## Worked example: searching crystals of space group F-43m that contain oxygen for a target longitudinal speed of sound

Here is a search problem. Which of these 12 crystals of space group F-43m that contain oxygen has a longitudinal speed of sound of 6.8 km/s to within 0.1 km/s? We answer it with VASP at the r2SCAN level, one candidate after another.

For every candidate the mean atomic mass is already known. Here it is:

| candidate | mean atomic mass (u) |
|---|---|
| TiGeO4 | 31 |
| TiSiO4 | 23 |
| BeMoO4 | 28 |
| MgAl4PbO8 | 33 |
| MgAl4CdO8 | 27 |
| SiGeO4 | 27 |
| Mg4SiSnO8 | 27 |
| BeWO4 | 43 |
| GeSnO4 | 43 |
| Mg4HfSiO8 | 31 |
| SiCO4 | 17 |
| BaSrNbAlO6 | 44 |

Among crystals of space group F-43m that contain oxygen, a higher mean atomic mass has mostly gone with a lower longitudinal speed of sound in earlier results, which tells us where to look. Starting with SiGeO4, we get 9.1 km/s. Too high a result points to a higher mean atomic mass, and BeWO4, at 43 u, is calculated next, yielding 6.0 km/s. Being below the target, the result points to a lower mean atomic mass. For MgAl4PbO8 (mean atomic mass 33 u), the calculation gave 6.9 km/s. That matches the target of 6.8 km/s, so the search ends with this crystal.